This section looks for the biaxial strain in the (11-20) plane at which the density of AlAgO2 (P6_3/mmc) comes to 6.321 g/cm³ (to within 0.010 g/cm³). The calculations use PBEsol in the unnamed plane-wave code. A run may be requested at -1.5, -0.75, 0, +0.75 and +1.5 %, but not at any other setting.

A first calculation at +1.5 % yields 6.181 g/cm³.

The value so far is too low. Since stretching a crystal usually lowers its density, the next setting to try is 0 %, which gives 6.322 g/cm³. The value lies inside the tolerance, so the search finishes with two runs.